At which volume per atom does the pressure of Cd (bcc) come to 0.5 GPa, within 0.1 GPa? Calculations with BLYP, carried out in the unnamed code, are used to answer this. Calculations can be carried out only at the following settings: 25.086, 26.226, 27.367, 28.507, 29.647, 30.787 and 31.928 Å³.

The first run, at 31.928 Å³, gives -0.7 GPa. The result so far is too low, and since a smaller volume means a higher pressure, the setting 30.787 Å³ is the appropriate next step. It gives -0.5 GPa. Drawing a straight line through the last two points puts the target near 25.1 Å³. The next run is therefore made at 25.086 Å³, the nearest available setting, and gives 2.1 GPa. A straight line through the last two runs reaches the target at about 28.6 Å³. The nearest available setting is 28.507 Å³, which gives 0.0 GPa. A linear estimate from the last two results places the target at about 27.7 Å³. The closest setting available, 27.367 Å³, gives 0.5 GPa. This lies within the tolerance of the target value, and no further runs are needed.

For reference, all runs are collected in the following table in the sequence in which they were made.

| volume per atom (Å³) | pressure (GPa) |
|---|---|
| 31.928 | -0.7 |
| 30.787 | -0.5 |
| 25.086 | 2.1 |
| 28.507 | 0.0 |
| 27.367 | 0.5 |